### Setting the minimum direct gap of AlB3N4 (P-43m) by strain along [111] under uniaxial stress

The minimum direct gap of AlB3N4 (P-43m) depends on the strain along [111] under uniaxial stress. Target: 5.06 eV, tolerance 0.03 eV. Each run is a GFN1-xTB calculation in tblite. The run grid is fixed at 0, +1.5, +3 and +4.5 %. Points between these settings cannot be run.

We begin at +4.5 % and get 4.59 eV. The first run used a setting at the end of the range. Its result was too low. Only settings on one side remain. The next run uses +1.5 %. It gives 5.07 eV. This is within the tolerance. The search ends after two runs.